Among 13 crystals that contain silver, a crystal with a band gap of 0.6 eV ± 0.1 eV is sought. Candidates are calculated one by one with HSE06 in VASP 6.6.1.

Earlier calculations give the following values of the formation energy for the candidates.

\begin{tabular}{lrr}
\hline
candidate & structure & formation energy (eV/atom) \\
\hline
Mg2InAgSe4 & I-42m & -0.986 \\
AlAgSe2 & P3m1 & -0.678 \\
ZnCuAgSnSe4 & P1 & -0.503 \\
AgHgSI & Pmma & -0.351 \\
AlAgSeS & I2\_12\_12\_1 & -0.829 \\
TlAgS2 & I-42d & -0.205 \\
Ca2InAgSe4 & I-42m & -1.228 \\
ScAgSeS & R3m & -1.317 \\
GaAgHg2Te4 & I-42m & -0.338 \\
AgBiSe2 & R3m & -0.221 \\
AlAgS2 & I-42d & -0.893 \\
MgAg2SnTe4 & Aem2 & -0.430 \\
LaAgO2 & P6\_3/mmc & -2.326 \\
\hline
\end{tabular}

Earlier results for crystals that contain silver show that those with a higher formation energy mostly have a smaller band gap. This guides the choice of candidates. The search begins with MgAg2SnTe4, for which the calculated band gap is 0.8 eV. Since the result exceeds the target, the search turns to GaAgHg2Te4, whose formation energy is higher, at −0.338 eV/atom. Its result is 0.6 eV. This crystal satisfies the tolerance for the target value 0.6 eV, which ends the search after two runs.